The target is a band gap of 1.958 eV, with a tolerance of 0.080 eV. The candidates are 15 crystals of space group P-43m. The band gap comes from LDA (VWN) calculations in FLEUR, one crystal at a time. All calculations start from structures that had been relaxed with PBE. Each candidate is listed below with its mean atomic mass, which is already known.

```
candidate  mean atomic mass (u)
Na7LiO4                   19.32
Si3Sn5                    84.73
GaIn3Sb4                 112.65
In4SbAs3                 100.73
NaLi7O4                   11.30
Y3AlN4                    43.72
NbAu3Se4                 124.96
Ga3InSb4                 101.38
BaNaGa3P4                 54.82
Si3C5                     18.04
Al3GaSb4                  79.71
BaNaIn3P4                 69.85
AlBi3N4                   88.74
GaAl3As4                  56.29
Si7Ge                     33.65
```

Among crystals of space group P-43m, those with a higher mean atomic mass mostly have a smaller band gap. The search uses this as a guide.

GaIn3Sb4 is calculated first. It gives 0.000 eV. This is too low. A crystal with a lower mean atomic mass is next: GaAl3As4, with 56.29 u. It gives 0.862 eV. The value falls short. Moving to a lower mean atomic mass, the next candidate is Na7LiO4 (19.32 u). It gives 2.012 eV. This crystal is the match. The search took three runs.